## Determination of the pressure at which SiC (zinc blende) attains a specified volume per atom

Which pressure gives SiC (zinc blende) a volume per atom of 9.95 Å³, to a tolerance of 0.04 Å³? Runs with PBEsol in GPAW settle the question. Results can be obtained at 0, 5, 10 and 20 GPa and at no other setting.

The initial run is made at 0 GPa and gives 10.39 Å³. It is known that pressure lowers the volume per atom. With the current value too high, the appropriate next setting is therefore 5 GPa, giving 10.17 Å³. From the last two runs, a linear estimate puts the target at about 10.0 GPa. At 10 GPa, the nearest setting to this, the result is 9.97 Å³. That result lies within the tolerance, and the search is complete.

Table of runs, in order of execution:

```
pressure (GPa)  volume per atom (Å³)
0                              10.39
5                              10.17
10                              9.97
```